At which strain along [100] under uniaxial stress does the uniaxial stress of FeNi (P4/mmm) reach -4.9 GPa, within 1.0 GPa? TPSS calculations in VASP 6.6.1 answer this. Calculations are available only at -3, -1.5, +1.5 and +3 %.

At +1.5 %, the starting point, the result is 4.7 GPa. The current result is too high, and more stretching needs more tensile stress. The search therefore moves to -3 %. This gives -10.5 GPa. A straight line through the last two runs reaches the target at about -1.3 %. The nearest available setting, -1.5 %, gives -5.2 GPa. This value is close enough to -4.9 GPa, so no further runs are needed. Total: three runs.